Using PBE+D3(BJ) in VASP 6.6.1, we look for the biaxial strain in the (001) plane that brings the mean nearest-neighbour distance of Sn4Se3S5 (Cm) to 2.631 Å, within 0.001 Å. Now, runs can be done at 0, +0.75, +1.5 and +2.25 %, but not at any other setting.

First we try 0 %. That gives 2.623 Å. What we have so far is too low. Physics helps here: stretching a crystal usually moves its atoms apart. Following that, the next setting is +1.5 %, and it gives 2.638 Å.

Drawing a straight line through the last two points puts the target near +0.80 %, so we go to +0.75 %, the closest available setting, and get 2.631 Å. That is close enough, and with three runs made the search is finished.